## Which strain along [0001] under uniaxial stress gives the wanted volume per atom for ZnCdSeS (P3m1)

Target: a volume per atom of 23.327 Å³ for ZnCdSeS (P3m1), within 0.010 Å³. I vary the strain along [0001] under uniaxial stress and calculate with Stillinger-Weber, using LAMMPS 22 Jul 2025. My choice is limited to -2.4, -1.6, -0.8 and 0 %.

At 0 % the result is 23.601 Å³. The value so far is too high. Since stretching a crystal usually gives it more volume, I moved to -1.6 %, which gave 23.411 Å³. Drawing a straight line through the last two results, I expect the target at about -2.31 %. At -2.4 %, the nearest setting, the result is 23.320 Å³. That meets the target of 23.327 Å³, and I end the search.

The table lists every run so far, in the order of execution.

| strain (%) | volume per atom (Å³) |
|---|---|
| 0 | 23.601 |
| -1.6 | 23.411 |
| -2.4 | 23.320 |